Search over biaxial strain in the (100) plane for a chosen density of Ga3SbAs2 (Imm2)

This search looks for the biaxial strain in the (100) plane at which the density of Ga3SbAs2 (Imm2) hits 5.448 g/cm³ to within 0.010 g/cm³, using PBEsol as implemented in GPAW 26.7.0. Only -3, -2, -1 and 0 % are available as settings for a run.

The first run, at 0 %, gives 5.372 g/cm³. The current result is too low. It helps to recall that stretching a crystal usually lowers its density. Following that, we moved to -2 %, with a result of 5.521 g/cm³. Fitting a straight line to the last two runs gives an estimate of about -1.0 %. We take -1 %, as close as we can get, and obtain 5.447 g/cm³. This is within the tolerance, and the search is complete after three runs.